**Tuning the volume per atom of BaCuRuAs2 (I-4m2) by strain along [001] under uniaxial stress**

Using the unnamed code with PBE, we change the strain along [001] under uniaxial stress for BaCuRuAs2 (I-4m2) until its volume per atom lies within 0.01 Å³ of 21.76 Å³. No setting other than 0, +1, +2 and +3 % can be run.

We start at 0 % and obtain 21.59 Å³. The current result is too low. Because stretching a crystal usually gives it more volume, the step goes to +1 %. It gives 21.66 Å³. A straight line through the last two results points to roughly +2.4 %. We take +2 %, the nearest setting available, and get 21.72 Å³. The linear estimate from the last two runs is about +2.7 %, so the next run is at +3 %, the closest available setting: 21.79 Å³. Between the neighbouring settings +2 % and +3 % the result passes 21.76 Å³, yet both miss the tolerance. The nearer is +3 % at 21.79 Å³, and interpolating between them gives roughly +2.6 %.